Here we have 12 films with (110) faces, and we want the one whose surface energy is 2.2 J/m², give or take 0.1 J/m². The surface energy of each candidate gets calculated with PET-OMat-S in UPET 0.3.1, one after the other. So we start from what earlier calculations give for the mean nearest-neighbour distance of each candidate:

| candidate | crystal structure | film | mean nearest-neighbour distance (Å) |
|---|---|---|---|
| LiZn(110) | CsCl type | 8.6 Å | 2.66 |
| InAs(110) | zinc blende | 8.6 Å | 2.66 |
| Ag4TeSe5(110) | I4/m | 18.5 Å | 2.71 |
| MnCr3AlGa(110) | P4mm | 6.1 Å | 2.43 |
| AlFeCo2(110) | Heusler | 4.0 Å | 2.38 |
| CaHfZnIr(110) | F-43m | 4.7 Å | 2.69 |
| Al5Ni2IrRu2(110) | P4mm | 4.2 Å | 2.52 |
| GeSnSe2(110) | Cmc2_1 | 12.5 Å | 2.65 |
| Mo(110) | bcc | 13.4 Å | 2.68 |
| Al3Ni2Au3(110) | P4mm | 9.2 Å | 2.56 |
| In(110) | bcc | 8.1 Å | 3.26 |
| ScTaGe4(110) | F222 | 8.9 Å | 2.63 |

So for films with (110) faces, earlier results say the mean nearest-neighbour distance and the surface energy mostly move in opposite directions. A larger mean nearest-neighbour distance tends to mean a lower surface energy, and we pick on that basis.

We start with In(110), whose surface energy comes out as 0.2 J/m².

This undershoots. The search turns to Ag4TeSe5(110), whose mean nearest-neighbour distance is smaller at 2.71 Å. The result is 0.3 J/m².

Below the target. Next is AlFeCo2(110), whose mean nearest-neighbour distance is smaller at 2.38 Å, giving 2.2 J/m².

That matches 2.2 J/m², so the search ends here after three runs.